Finding the biaxial strain in its plane that gives WMoSe4 (single layer) a target band gap

At what biaxial strain in its plane does the band gap of WMoSe4 (single layer) reach 1.39 eV, within 0.02 eV? We answer this with GFN1-xTB calculations in tblite. The settings open to us are limited to 0, +1, +2 and +3 %.

The first run, at 0 %, gives 1.64 eV. Starting from an extreme setting gave a value above the target. That leaves only the settings on one side, and +2 % comes next, at 1.40 eV. That is within the tolerance of the target, so the search stops here.